We search among 16 point defects in crystals that contain niobium for one with a substitution energy of -2.2 eV within 0.2 eV, computing one candidate after the other with PET-OMat-S in UPET 0.3.1. Earlier calculations supply the change in volume per atom for all candidates. We list them in the table below.

\begin{tabular}{lrrr}
\hline
candidate & crystal structure & defect & change in volume (\%) \\
\hline
NbSi2C3 & P3m1 & B-doped, cell of 24 atoms & 1.500 \\
TiNbH4 & R-3m & Zr-doped, cell of 24 atoms & 3.237 \\
TiNbAl2Ru4 & P4/mmm & Zn-doped, cell of 32 atoms & 0.065 \\
NbC & I4/mmm & Ta-doped, +0.75\% biaxial strain in the (001) plane, cell of 32 atoms & -0.043 \\
HfNbC2 & P-6m2 & N-doped, cell of 36 atoms & -0.296 \\
Ti5NbN6 & P-3m1 & Zr-doped, cell of 48 atoms & 0.485 \\
NaLaScNbO6 & C2/m & Ba-doped, cell of 40 atoms & 1.206 \\
TaNbSi2C4 & P3m1 & In-doped, cell of 32 atoms & 2.837 \\
KNbO3 & Amm2 & Sr-doped, cell of 30 atoms & -2.433 \\
NbMoCN & R3m & W-doped, cell of 28 atoms & -0.197 \\
Nb3Pt & Pm-3n & Ti-doped, cell of 32 atoms & -0.352 \\
ScNb3Re2 & Imm2 & Zr-doped, cell of 36 atoms & 0.079 \\
HfNbAl6 & C2/m & Sn-doped, cell of 24 atoms & 1.732 \\
TaNbC2 & P4/mmm & Pb-doped, cell of 32 atoms & 2.630 \\
TiTaNbAl9 & Fmm2 & Ga-doped, cell of 36 atoms & 0.032 \\
NbCr2 & cubic Laves & W-doped, cell of 24 atoms & 1.728 \\
\hline
\end{tabular}

Among point defects in crystals that contain niobium, a larger change in volume per atom mostly goes with a higher substitution energy, according to earlier results. This guides our choice of candidates. N-doped HfNbC2 comes first. Its substitution energy is -1.7 eV. That is too high, so we take a crystal with a smaller change in volume per atom: Ti-doped Nb3Pt, with -0.352 %. It gives -0.3 eV. Contrary to the rule, Ti-doped Nb3Pt lands further from the target, so other factors besides the change in volume per atom matter. We continue. Since the value is too high, we choose Sr-doped KNbO3, with a smaller change in volume per atom of -2.433 %, and obtain -2.2 eV. The result satisfies the target -2.2 eV, so the search ends here. It takes three runs.